# The ionisation energy of films with (010) faces: locating a chosen value

To find which of 9 films with (010) faces reaches an ionisation energy of 4.857 eV within 0.100 eV, calculations with vdW-DF-cx in SIESTA are made candidate by candidate. All structures had first been relaxed with PBE.

The table below summarises the band gap of the candidates, known from earlier calculations.

| candidate | crystal structure | film | band gap (eV) |
|---|---|---|---|
| Ga2SbAs(010) | Pmc2_1 | 14.6 Å | 0.243 |
| MgZn4CdO6(010) | Cm | 5.0 Å | 1.947 |
| Sc5InN6(010) | Cmmm | 20.5 Å | 0.336 |
| TaAlN2O(010) | Cc | 6.1 Å | 1.344 |
| GaIn3Sb4(010) | Cm | 4.6 Å | 1.096 |
| Si2N2O(010) | Cmc2_1 | 11.1 Å | 2.972 |
| Ta2O5(010) | Cmmm | 6.6 Å | 1.755 |
| Cd5Se2S3(010) | Cm | 8.5 Å | 1.670 |
| RbKLa2Te4(010) | C2/m | 7.1 Å | 1.137 |

Among films with (010) faces, a larger band gap has mostly gone with a higher ionisation energy in earlier results, and this guides the search. The first candidate is MgZn4CdO6(010), and its ionisation energy comes out as 6.381 eV. Too high a result calls for a smaller band gap, and Sc5InN6(010), with 0.336 eV, gives 3.820 eV. By a linear estimate from the last two results, the target corresponds to a band gap of about 0.988 eV. The closest remaining candidate, GaIn3Sb4(010) at 1.096 eV, gives 4.766 eV. Since this is within the tolerance of the target value, this crystal is the one that was looked for, found after three runs.